## Progress on finding the pressure that gives Hf2SiC (Pmmn) the wanted volume per atom

The question for this part of the work was at what pressure the volume per atom of Hf2SiC (Pmmn) comes to 15.8 Å³, within 0.1 Å³. We answered it with PET-OMat-S calculations in UPET. Our runs are restricted to 0, 3, 6 and 12 GPa, which means any answer must come from among these points.

We began at 12 GPa and obtained 14.7 Å³.

The value obtained so far was too low, and since pressure lowers the volume per atom, the search moved to 6 GPa, which gave 15.2 Å³.

A linear estimate from the latest two points places the target at roughly −1.2 GPa, and the run at the nearest setting, 0 GPa, returned 15.8 Å³.

The result matches the target of 15.8 Å³ within the tolerance, and with three runs made the search was finished.